Reaching a target mean nearest-neighbour distance in SrWO4 (I4_1/a) by varying the pressure

The task is to find the pressure that brings the mean nearest-neighbour distance of SrWO4 (I4_1/a) to 1.9021 Å, within 0.0010 Å. Each run is a PET-OMAD-S calculation in UPET. Runs are available only at 0, 2, 4, 6 and 8 GPa.

At 0 GPa, the first run yields 1.9219 Å. So far the value is too high. We know that pressure usually brings the atoms closer together. The search therefore moves to 4 GPa. The result is 1.9105 Å. Right direction, not yet far enough. The run at 6 GPa yields 1.9058 Å. Fitting a straight line to the last two runs gives about 7.6 GPa. So the next run is at 8 GPa. It gives 1.9016 Å. The target was 1.9021 Å. This result lies within the tolerance, so we stop after four runs.

All runs so far are collected below in the order in which they were carried out.

| pressure (GPa) | mean nearest-neighbour distance (Å) |
|---|---|
| 0 | 1.9219 |
| 4 | 1.9105 |
| 6 | 1.9058 |
| 8 | 1.9016 |